The task was to find the biaxial strain in the (0001) plane at which the density of states near the Fermi level of LaCo5 (P6/mmm) reached 1.619 states/eV per atom, within 0.008 states/eV per atom. This was answered with calculations using PBE in VASP. Only the settings -2, -1, 0, +1 and +2 % were accessible to the calculations.

A first run was made at 0 %. It gave 1.676 states/eV per atom. This came out too high, but one run alone did not show the direction, so a second run followed at +2 %, giving 1.713 states/eV per atom. From the last two runs, a linear estimate placed the target near -3.1 %. We used the closest available setting, -2 %, and obtained 1.597 states/eV per atom. Drawing a straight line through the last two results gave about -1.2 % for the target. The run at -1 %, the nearest possible setting, gave 1.636 states/eV per atom. We found no available setting that gave 1.619 states/eV per atom within the tolerance. The target fell between the results of the adjacent settings -2 % and -1 %, with -1 % the closer at 1.636 states/eV per atom. A linear estimate put the crossing near -1.4 %.